# Screening films that contain mercury by band gap

Which of 12 films that contain mercury has a band gap of 0.28 eV, within 0.05 eV? The band gap is calculated with PBE in Quantum ESPRESSO for one candidate at a time. The mean nearest-neighbour distance of each candidate is known from earlier calculations and is listed below.

| candidate | crystal structure | film | mean nearest-neighbour distance (Å) |
|---|---|---|---|
| Hg5Te2Se2S(11-20) | R3m | 6.8 Å | 2.662 |
| Ag3Hg2Pb5(110) | – | 13 Å, Hg at the surface | 3.151 |
| HgTe(110) | – | 14 Å, Te at the surface | 2.827 |
| CdHgSeS(11-20) | – | 8 Å, Se at the surface | 2.543 |
| NaHg(001) | Cmcm | 10.7 Å | 3.189 |
| Cd5HgS6(010) | Cm | 12.6 Å | 2.522 |
| CdHg4Se5(100) | I-4m2 | 4.4 Å | 2.614 |
| MgHg2(100) | I4/mmm | 5.9 Å | 2.963 |
| ZnHg2Te3(010) | Imm2 | 13.8 Å | 2.736 |
| Zn2Hg2SeS3(11-20) | P3m1 | 8.2 Å | 2.400 |
| ZnHgBiBr(11-20) | P3m1 | 4.7 Å | 2.674 |
| LiMgHgPd(110) | F-43m | 4.6 Å | 2.727 |

Since earlier results for films that contain mercury show a larger mean nearest-neighbour distance mostly going with a smaller band gap, the candidates are chosen accordingly. First comes Zn2Hg2SeS3(11-20), with a band gap of 1.29 eV. Next, because the value is too high, comes ZnHg2Te3(010), whose mean nearest-neighbour distance of 2.736 Å is larger. Its result is 0.52 eV. By a linear estimate from the last two results, the target corresponds to a mean nearest-neighbour distance of about 2.841 Å. The closest remaining candidate, HgTe(110) at 2.827 Å, gives 0.25 eV. The crystal thus meets the target within the tolerance, and the search ended.